Here the question is at what biaxial strain in the (11-20) plane the in-plane stress of SiC (R3m) comes to 8.04 GPa within 1.00 GPa, and it is answered by Tersoff calculations run in LAMMPS. Only the settings -2, -1, +1 and +2 % were accessible in the calculations.

A value of -6.05 GPa is obtained in the first run, at -1 %. The value obtained so far is too low. Since more stretching needs more tensile stress, the next run uses +2 %, which gives 10.61 GPa. With the target enclosed by the values at -1 % and +2 %, an intermediate setting, +1 %, is chosen, yielding 5.50 GPa. Although 8.04 GPa falls between the results for the neighbouring settings +1 % and +2 %, neither comes within the tolerance. Of the two, +1 % is closer, giving 5.50 GPa. Interpolating linearly between them places the target at about +1.5 %.